For a set of 11 crystals of space group C2/m that contain oxygen, a candidate with a volume per atom of 13.0 Å³, within 0.3 Å³, was sought. The calculations were performed with VASP and PBE+U, one candidate at a time.

The mean atomic mass of each candidate, which is already known, is listed in the following table.

| candidate | mean atomic mass (u) |
|---|---|
| V7HgO12 | 37.46 |
| Ta2O5 | 63.13 |
| K2Ti6V2O17 | 27.38 |
| Li3V2CuO6 | 23.52 |
| LiMn3O4 | 29.47 |
| Cs2K2Fe3O6 | 46.73 |
| SrV4Fe3O12 | 32.55 |
| YV4Mn3O12 | 32.47 |
| EuTb2Cr2O7 | 57.15 |
| CrFe2Sb3O9 | 44.86 |
| CoNiGeO4 | 36.32 |

Earlier results for crystals of space group C2/m that contain oxygen show that those with a higher mean atomic mass mostly have a larger volume per atom. This trend was used to guide the choice of candidates.

The search was started with CoNiGeO4, giving 10.6 Å³. This result is too low, so a crystal with a higher mean atomic mass was chosen next: CrFe2Sb3O9, whose mean atomic mass is 44.86 u. It gave 12.8 Å³. With this value, the crystal sought was found, and no further candidates were examined.